Tuning the volume per atom of Zr2SiGeO8 (I-4) by strain along [001] under uniaxial stress

The aim was to find the strain along [001] under uniaxial stress at which the volume per atom of Zr2SiGeO8 (I-4) reached 10.467 Å³, within 0.008 Å³. This was done with MACE-MPA-0 calculations in MACE. Runs were possible at -3.6, -2.4, -1.2 and 0 % and at no intermediate or further settings.

At 0 %, the first run gave 10.577 Å³. The result up to this point had been too high. As stretching a crystal usually gives it more volume, -1.2 % lay on the side that should correct this, and it gave 10.521 Å³. A straight line through the last two runs reached the target at about -2.4 %. The nearest available setting was -2.4 %, which gave 10.467 Å³. The search was therefore finished, having reached 10.467 Å³ within the tolerance.